## Selection of a crystal by band gap from crystals of two elements

Which of 11 crystals of two elements has a band gap of 3.4 eV, within 0.2 eV, is determined with revPBE in the unnamed plane-wave code, the band gap being calculated for one candidate at a time.

Known values of the mean atomic mass are given for all candidates in the following table.

| candidate | mean atomic mass (u) |
|---|---|
| SiF4 (I-43m) | 20.82 |
| SnS (Cmcm) | 75.38 |
| CrB2 (P6/mmm) | 24.54 |
| SiO2 (P4_12_12) | 20.03 |
| MnSe (rock salt) | 66.95 |
| GaP (zinc blende) | 50.35 |
| HgTe (zinc blende) | 164.09 |
| SnTe (CsCl type) | 123.16 |
| Rb2S (antifluorite) | 67.67 |
| CdF2 (fluorite) | 50.14 |
| SiS2 (Ibam) | 30.74 |

For crystals of two elements, a higher mean atomic mass has mostly been found together with a smaller band gap. The next candidate is chosen on this basis. As the first candidate, HgTe is calculated, and its band gap comes out as 0.0 eV. As the value is too low, SnTe is calculated next, its mean atomic mass being lower at 123.16 u. The result is 0.0 eV. The result falls short of the target, and a candidate with a lower mean atomic mass is therefore chosen, namely MnSe (66.95 u). It yields 0.0 eV. Too low a value is obtained, so the search moves to a lower mean atomic mass. For SiO2, with 20.03 u, the result is 5.6 eV. Linear estimation from the last two results gives a mean atomic mass of about 38.46 u. The nearest remaining candidate, SiS2 (30.74 u), is calculated and gives 3.3 eV. The target value of 3.4 eV is reached with this crystal, after five runs in total.